# Locating a crystal with a set formation energy among crystals that contain molybdenum

Objective: a formation energy of -0.44 eV/atom ± 0.02 eV/atom among 12 crystals that contain molybdenum. Method: PET-OMat-S in UPET 0.3.1, one candidate per run.

For each candidate, the mean nearest-neighbour distance from earlier calculations is as follows.

| candidate | mean nearest-neighbour distance (Å) |
|---|---|
| WMo3N4 (P2/m) | 2.18 |
| W3Mo (Cmmm) | 2.75 |
| Al10WMo (P321) | 2.76 |
| HfTi2Mo3N6 (P3m1) | 2.17 |
| Nb5Mo3 (R32) | 2.66 |
| Ti5Al10Mo (P4mm) | 2.75 |
| CrMoSi2 (P2_1) | 2.39 |
| Nb3Co2Mo (Fmm2) | 2.56 |
| MoP (NiAs type) | 2.46 |
| CoMoSi2 (P4/mmm) | 2.53 |
| WMoN2 (Pmma) | 2.18 |
| AlMo3C2 (P6_3/mmc) | 2.23 |

In earlier results for crystals that contain molybdenum, mean nearest-neighbour distances and formation energies mostly moved in the same direction: a larger mean nearest-neighbour distance, a higher formation energy. This trend guides the selection here.

1. The first candidate is AlMo3C2. Its formation energy comes out as -0.11 eV/atom.
2. This is too high, so a crystal with a smaller mean nearest-neighbour distance is next: WMo3N4, with 2.18 Å. It gives -0.44 eV/atom.

This crystal meets the target, and no further candidates need to be checked.